Question: which of 10 crystals of the Cu3Au type that contain silver has a density of 6.4 g/cm³, within 0.4 g/cm³? The density is calculated for one candidate at a time with LDA in VASP 6.6.1.

The table gives the known mean atomic mass of each candidate.

\begin{tabular}{lr}
\hline
candidate & mean atomic mass (u) \\
\hline
ZnAg3 & 97.2 \\
Sr3Ag & 92.7 \\
RbAg3 & 102.3 \\
Ag3Au & 130.1 \\
AgPt3 & 173.3 \\
AgAu3 & 174.7 \\
LiAg3 & 82.6 \\
Zn3Ag & 76.0 \\
La3Ag & 131.2 \\
Ti3Ag & 62.9 \\
\hline
\end{tabular}

Guide for the search: in crystals of the Cu3Au type that contain silver, earlier results pair a higher mean atomic mass mostly with a higher density.

For LiAg3, calculated first, the result is 9.0 g/cm³. The result is too high. The next candidate is Ti3Ag, with a lower mean atomic mass of 62.9 u. It gives 6.6 g/cm³. The target was 6.4 g/cm³, and this crystal meets it. Search stopped after two runs.